Which strain along [1-100] under uniaxial stress gives HfVCN (R3m) a uniaxial stress of −7.364 GPa, within 0.700 GPa? Runs with r2SCAN in VASP 6.6.1 settle it. Calculations can be done at -1.5, -0.75, +0.75 and +1.5 % and at no other setting.

First run: −0.75 %, result −3.494 GPa. −1.5 % comes next, because more stretching needs more tensile stress and the value so far is too high. It gives −7.095 GPa. Close enough to the target. Search finished after two runs.